Calculations with PET-OMat-S in UPET are used to find the strain along [010] under uniaxial stress at which CsB2C6 (Amm2) attains a transverse strain of -0.11 %, to within 0.02 %. Runs can be carried out at -1.6, -0.8, +0.8 and +1.6 %, and at no other setting.

The first run, at +1.6 %, gives -0.23 %. It is known that a crystal that is stretched in one direction usually shrinks across it. As the result so far is too low, the search moves to -0.8 %, where the value is 0.11 %. A linear estimate from the last two results places the target near +0.75 %. The closest setting available, +0.8 %, yields -0.12 %. This satisfies the tolerance, which concludes the search.